Which of the films with (100) faces has the wanted surface energy?

In this exercise, the surface energy of 9 films with (100) faces is calculated one at a time with SevenNet-l3i5+D3(BJ) in SevenNet until one comes within 0.06 J/m² of 0.56 J/m².

Before starting, look at the mean nearest-neighbour distance of the candidates, which earlier calculations provide:

| candidate | crystal structure | film | mean nearest-neighbour distance (Å) |
|---|---|---|---|
| Sr3SiO(100) | Pnma | 14.1 Å | 2.6540 |
| BaLiTeF(100) | P4/nmm | 4.5 Å | 2.5880 |
| Mg4NiO5(100) | C2/m | 17.1 Å | 2.0305 |
| Al2O3(100) | Pbcn | 7.1 Å | 1.8270 |
| NaZnP(100) | P4/nmm | 6.0 Å | 2.5658 |
| HfO2(100) | P4_2/nmc | 5.3 Å | 2.0768 |
| RbTlO(100) | P4/nmm | 5.1 Å | 2.3614 |
| MgZnCdO3(100) | P2_1/m | 16.4 Å | 2.1068 |
| GeSnO4(100) | P-42_1m | 4.7 Å | 1.8095 |

Earlier results for films with (100) faces show that those with a larger mean nearest-neighbour distance mostly have a lower surface energy, and this guides the choice.

We start with MgZnCdO3(100). Its surface energy comes out as 1.95 J/m². That is too high, so the next candidate should have a larger mean nearest-neighbour distance: NaZnP(100), with 2.5658 Å. It gives 0.73 J/m². Taking a straight line through the last two points, the target falls at a mean nearest-neighbour distance of about 2.6298 Å. Nearest among the rest is Sr3SiO(100) at 2.6540 Å, giving 0.56 J/m². This crystal matches the target of 0.56 J/m² within the tolerance, so it is the one we were looking for.